## Finding the wanted maximum zone-centre phonon frequency without LO shift among crystals of space group R3m

This exercise looks for a maximum zone-centre phonon frequency without LO shift of 379.05 cm⁻¹, within 10.00 cm⁻¹, among 9 crystals of space group R3m. Candidates are run one after the other with MACE-MPA-0 in MACE.

Earlier calculations give the bulk modulus for every candidate. These values are collected in the following table.

```
candidate	bulk modulus (GPa)
Cd3Hg2Te5	34.5
CoNiRu2Si8	165.7
Al4NiCu2	105.8
Pt4TeS7	53.6
In4As3P	56.5
Co2PdRu2Si10	162.2
Zr2Hf2C3N	269.1
CaZnO2	88.3
Cd2AgAuSb2	63.0
```

Earlier results for crystals of space group R3m show that those with a higher bulk modulus mostly have a higher maximum zone-centre phonon frequency without LO shift. This guides the choice of the next candidate.

1. First we calculate Cd2AgAuSb2: the maximum zone-centre phonon frequency without LO shift is 126.03 cm⁻¹.
2. We need a higher value and therefore a higher bulk modulus. The next candidate, CoNiRu2Si8 (165.7 GPa), yields 358.74 cm⁻¹.
3. The result falls short of the target. We pick a crystal with a higher bulk modulus, Zr2Hf2C3N at 269.1 GPa, and obtain 646.37 cm⁻¹.

This search ends after three runs with no match for the target of 379.05 cm⁻¹. By the search rule, the bulk modulus of the wanted crystal should lie between 165.7 GPa and 269.1 GPa. No candidate left on the list has a bulk modulus there. The best result so far was that of CoNiRu2Si8, at 358.74 cm⁻¹.